The aim is to find the pressure giving CsBr (CsCl type) a longitudinal speed of sound of 2.4 km/s, accurate to 0.1 km/s. Each run is a PBEsol calculation in Quantum ESPRESSO. The runs are restricted to 0, 2, 4 and 8 GPa. No other settings can be used.

A first calculation at 4 GPa yields 3.3 km/s. The value is too high, but one run alone does not tell us which way to move. A second run at 2 GPa gives 2.9 km/s. Drawing a straight line through the last two results puts the target at roughly -0.5 GPa. We therefore run at 0 GPa, the closest setting available, and get 2.5 km/s. This meets the target of 2.4 km/s within the tolerance, so no further runs are needed.